Which of 9 crystals of space group P-43m reaches a maximum zone-centre phonon frequency without LO shift of 384.61 cm⁻¹, within 9.00 cm⁻¹? To answer this, the maximum zone-centre phonon frequency without LO shift is calculated with PBE in the unnamed code, one candidate after another. As a starting point, the table below collects the mean nearest-neighbour distance of each candidate, as obtained in earlier calculations.

| candidate | mean nearest-neighbour distance (Å) |
|---|---|
| NbAg3Se4 | 2.548 |
| GeSn4C3 | 2.303 |
| Si4GeC3 | 2.005 |
| NbAu3Se4 | 2.554 |
| Zn4Cu4AsP3 | 2.462 |
| NbCu3Se4 | 2.465 |
| Na4Zn4AsP3 | 2.674 |
| SiGe4Pb3 | 2.599 |
| Si7Ge | 2.377 |

For crystals of space group P-43m, earlier results indicate that a larger mean nearest-neighbour distance mostly comes with a lower maximum zone-centre phonon frequency without LO shift. This relation is used to direct the search.

The first candidate is NbAg3Se4, and its maximum zone-centre phonon frequency without LO shift is calculated to be 273.01 cm⁻¹. Because the value is below the target, Zn4Cu4AsP3 is tried next, since its mean nearest-neighbour distance of 2.462 Å is smaller. It returns 286.46 cm⁻¹. With the value too low, the next choice is GeSn4C3, which has a smaller mean nearest-neighbour distance of 2.303 Å and gives 499.92 cm⁻¹. From a straight line through the last two results, the target should correspond to a mean nearest-neighbour distance of roughly 2.389 Å, and the nearest remaining candidate, Si7Ge with 2.377 Å, gives 490.75 cm⁻¹. After four runs, the search ends without a match. Taken together with the rule that guided the selection, the results so far place the wanted crystal at a mean nearest-neighbour distance between 2.377 Å and 2.462 Å, yet none of the candidates still untried falls within that interval. The closest result obtained was that of Zn4Cu4AsP3, at 286.46 cm⁻¹.